Which of 10 crystals of space group R3m that contain carbon has a mean nearest-neighbour distance of 2.2099 Å, within 0.0100 Å? The mean nearest-neighbour distance is calculated for one candidate at a time with LDA in SIESTA.

The table lists the known mean atomic mass of every candidate.

```json
[
  {"candidate": "Si3Sn2C3", "mean atomic mass (u)": 45},
  {"candidate": "GePbSeC", "mean atomic mass (u)": 93},
  {"candidate": "MoGeSnC", "mean atomic mass (u)": 75},
  {"candidate": "Si3C", "mean atomic mass (u)": 24},
  {"candidate": "NbBiC2", "mean atomic mass (u)": 81},
  {"candidate": "GeSn2C", "mean atomic mass (u)": 81},
  {"candidate": "Si4Ge4PbC", "mean atomic mass (u)": 62},
  {"candidate": "Si3Ge2SnC2", "mean atomic mass (u)": 47},
  {"candidate": "HfSnPbC", "mean atomic mass (u)": 129},
  {"candidate": "Zr2Hf2C3N", "mean atomic mass (u)": 74}
]
```

For crystals of space group R3m that contain carbon, earlier results indicate that the mean nearest-neighbour distance mostly rises with the mean atomic mass: a higher mean atomic mass usually means a larger mean nearest-neighbour distance. This informs the selection. Starting with Si3C, the result is 2.0096 Å. To raise the result, MoGeSnC, with a higher mean atomic mass of 75 u, is calculated next: 2.2144 Å. This crystal is therefore the one sought, and the search ends.